Goal: a volume per atom of 22.287 Å³ for Sn4Se3S5 (Cm), within 0.100 Å³, by choice of pressure. The runs are done with MACE-MPA-0+D3(BJ) in MACE 0.3.16. Only the settings 0, 1, 2 and 4 GPa are available for runs.

The first run, at 0 GPa, gives 23.432 Å³. So far the result is too high. We know that pressure lowers the volume per atom. This points to 2 GPa as the next setting, which gives 22.265 Å³. The deviation from the target of 22.287 Å³ is within the tolerance, so no further runs are needed. The exact value 22.287 Å³ would lie at about 1.96 GPa, interpolating between the runs.